### Target volume per atom for SiC (zinc blende): search over strain along [110] under uniaxial stress

The question for SiC (zinc blende) is which strain along [110] under uniaxial stress gives a volume per atom of 10.62 Å³ within 0.02 Å³. Runs with non-SCC DFTB in DFTB+ settle it. The available runs cover 0, +1.2, +2.4 and +3.6 % and no other settings.

The first run, at 0 %, gives 10.53 Å³. So far the result is too low. It is known that stretching a crystal usually gives it more volume. This points to +2.4 % as the next setting, which yields 10.73 Å³. From the last two runs, a linear estimate gives +1.1 %. At +1.2 %, the closest available setting, the result is 10.63 Å³. With this, the target is met and the search is complete.